Search for a given maximum atomic spin moment among crystals that contain tellurium

To find which of 10 crystals that contain tellurium came to a maximum atomic spin moment of 3.618 μB, within 0.080 μB, candidates were calculated singly in Quantum ESPRESSO with PBEsol.

Below, each candidate is listed with its density of states near the Fermi level, taken from earlier calculations.

```
candidate        DOS within 0.2 eV of the Fermi level (states/eV per atom)
CrPtTe2 (P-3m1)                                                      0.649
CrAuTe2 (P-3m1)                                                      0.374
V2TeSe (P-6m2)                                                       0.733
CrCuTe2 (P-3m1)                                                      0.319
CrAgTe2 (P-3m1)                                                      0.296
VPtTe4 (P2/m)                                                        0.597
Fe3TeO6 (R3)                                                         0.713
MnHgTeSe (P3m1)                                                      0.173
MnHgTe2 (P-3m1)                                                      0.525
MnZnTe2 (R-3m)                                                       0.505
```

Earlier results for crystals that contain tellurium showed that those with a higher density of states near the Fermi level mostly had a smaller maximum atomic spin moment, and this guided the choice of candidates.

1. The first candidate was Fe3TeO6, whose maximum atomic spin moment came out as 3.397 μB.
2. The value lay below the target, so CrPtTe2, with a lower density of states near the Fermi level (0.649 states/eV per atom), followed. It gave 3.052 μB.
3. The value for CrPtTe2 ran against the rule of thumb. The density of states near the Fermi level was therefore not the only factor. A candidate with a lower density of states near the Fermi level was needed because the result was too low. MnZnTe2, with 0.505 states/eV per atom, gave 3.664 μB.

The search ended here, since this was the crystal that had been sought.